This section searches 10 crystals that contain sulfur for a density of 8.1 g/cm³, with a tolerance of 0.2 g/cm³. We compute the density of one candidate after another with r2SCAN+rVV10 in the unnamed plane-wave code.

The following table lists the mean atomic mass of each candidate, which is known beforehand.

\begin{tabular}{lrr}
\hline
candidate & structure & mean atomic mass (u) \\
\hline
KScS2 & P4/nmm & 37.04 \\
MoS2 & 3R-MoS2 type & 53.36 \\
WS2 & fluorite & 82.65 \\
SiS2 & 2H-MoS2 type & 30.74 \\
WS2 & R-3m & 82.65 \\
MoS2 & P6\_3/mmc & 53.36 \\
K2S & antifluorite & 36.75 \\
Mg2CdS3 & Immm & 42.87 \\
ZrS2 & CdI2 type & 51.78 \\
LaAgS2 & R-3m & 77.72 \\
\hline
\end{tabular}

Within crystals that contain sulfur, a crystal with a higher mean atomic mass mostly also has a higher density, according to earlier results. The choice of the next candidate rests on this.

1. The search starts with ZrS2. Its density is 3.8 g/cm³.
2. We are below the target and move to WS2 (fluorite), whose mean atomic mass of 82.65 u is higher. This gives 8.2 g/cm³.

With this crystal the search reaches its goal. It takes two runs in all.